Our question concerns MoB2 (P6/mmm): what share of Mo replaced by Ti brings its density to 6.55 g/cm³, give or take 0.10 g/cm³? To find out, we run PBEsol calculations in Quantum ESPRESSO 7.5. The calculations in this exercise can only be run at the following settings: 0, 33.3, 66.7 and 100 %.

As a starting point we take 0 %, and the result is 7.56 g/cm³. Since the first run already sat at an end of the range and came out too high, the search can only move the other way. 66.7 % gives 5.64 g/cm³. The linear estimate based on the last two runs is about 35 %. Since 33.3 % is the nearest setting we have, we run there and find 6.59 g/cm³. The result is within the accepted tolerance, so we can stop.